### Selection from crystals that contain boron on the basis of volume per atom

Which of 10 crystals that contain boron has a volume per atom of 14.60 Å³, within 0.60 Å³? Candidates are calculated one by one, using PBE in VASP.

The mean atomic mass of each candidate is already known and is listed below.

| candidate | structure | mean atomic mass (u) |
|---|---|---|
| BBi | R-3m | 110 |
| Ca4B3 | P1 | 28 |
| B3Sb2P | P4/mmm | 51 |
| CsB3 | P6_3/mmc | 41 |
| ZrAl3B3N | Pmm2 | 27 |
| TiB3 | Cu3Au type | 20 |
| Ti2B | rutile | 36 |
| B3As | Cm | 27 |
| B4C3 | P-43m | 11 |
| B3O | P6_3/mcm | 12 |

The selection draws on earlier results for crystals that contain boron, in which a higher mean atomic mass has mostly been accompanied by a larger volume per atom.

First candidate: B3O, giving a volume per atom of 6.83 Å³. Next comes B3Sb2P, chosen for its higher mean atomic mass of 51 u because the last result was too low, and it yields 21.84 Å³. Since the value is too high, the search moves to a lower mean atomic mass and takes TiB3 (20 u), which yields 8.05 Å³. From the last two results, a linear estimate puts the target at a mean atomic mass of roughly 35 u. Among those left, Ti2B is nearest with 36 u. It yielded 14.75 Å³. This crystal meets the requirement, and no further candidates need checking.